Of 12 films with (11-20) faces, one is sought whose ionisation energy is 5.454 eV, within 0.050 eV. Runs use PBE in VASP, one candidate after another.

The band gap of every candidate is already known from earlier calculations. The values are these.

| candidate | crystal structure | film | band gap (eV) |
|---|---|---|---|
| Al2O3(11-20) | R-3 | 9.7 Å | 3.68 |
| MgScGaO4(11-20) | R3m | 5.0 Å | 2.95 |
| SiGe3Sn2(11-20) | P3m1 | 4.2 Å, H-capped | 1.63 |
| ZnO(11-20) | wurtzite | 6.6 Å | 1.43 |
| Ga3SbAsP(11-20) | P3m1 | 8.2 Å | 0.96 |
| Pb2TeS(11-20) | R-3m | 8.9 Å | 1.23 |
| In4AsP2N(11-20) | R3m | 4.1 Å | 1.50 |
| AlInP2(11-20) | R3m | 4.0 Å | 2.08 |
| ZnCd2S3(11-20) | P3m1 | 4.1 Å | 2.28 |
| ScAgS2(11-20) | R3m | 7.5 Å | 1.80 |
| YScInN3(11-20) | P3m1 | 5.0 Å | 0.42 |
| Al3GaInAs5(11-20) | R3m | 4.1 Å | 1.81 |

In earlier results for films with (11-20) faces, the ionisation energy was mostly higher where the band gap was larger. This rule, limited to films with (11-20) faces, informs the selection.

Starting with MgScGaO4(11-20), the result is 5.643 eV.

Above the target, so the search moves to a smaller band gap. ZnCd2S3(11-20), with 2.28 eV, gives 6.060 eV.

For ZnCd2S3(11-20), the result moved away from the target rather than towards it. Band gap is therefore not the whole story. The search continues. Since the value is too high, SiGe3Sn2(11-20) is chosen for its smaller band gap of 1.63 eV. Its result is 4.980 eV.

Linear estimate from the last two results: a band gap of about 1.92 eV. The closest remaining candidate is Al3GaInAs5(11-20), at 1.81 eV. It gives 5.434 eV.

This is the crystal that was looked for, so the search ends here.